## A target mean nearest-neighbour distance among crystals that contain indium

The task is to pick from 15 crystals that contain indium the one whose mean nearest-neighbour distance is 2.065 Å, to within 0.030 Å. Each candidate in turn is calculated with PBE+D3(BJ), using VASP.

The table gives the known mean atomic mass of each candidate.

| candidate | structure | mean atomic mass (u) |
|---|---|---|
| In4Cu3Sn | P4mm | 96 |
| In3Sb2N | Immm | 100 |
| InS | R3m | 73 |
| Ga6In6Te2Se9S | P31m | 88 |
| GaIn5Bi5P | Pmm2 | 143 |
| NbInP2Br2 | P2/m | 72 |
| InBiSe3 | R3m | 112 |
| Al2InAs3 | I-4m2 | 66 |
| In2PBr | Pmn2_1 | 85 |
| AlInO3 | cubic perovskite | 38 |
| In3Sb3Te4SeS4 | Cm | 95 |
| InSbSe3 | R3m | 95 |
| LiInNCl | R3m | 43 |
| In2PI | R3m | 97 |
| Ga6In6TeSe5S6 | P31m | 76 |

Among crystals that contain indium, those with a higher mean atomic mass mostly have a larger mean nearest-neighbour distance, according to earlier results. The search follows this.

1. The first calculation, for Ga6In6Te2Se9S, gives a mean nearest-neighbour distance of 2.571 Å.
2. The result exceeds the target, so a lower mean atomic mass is needed. LiInNCl has 43 u and gives 2.291 Å.
3. The value is too high. Next comes AlInO3, whose mean atomic mass is lower, at 38 u. It gives 1.999 Å.

This search found nothing. The target was 2.065 Å. Read with the search rule, the results so far put the mean atomic mass of the wanted crystal between 38 u and 43 u. No remaining candidate has a mean atomic mass in that range. The nearest result was 1.999 Å, for AlInO3.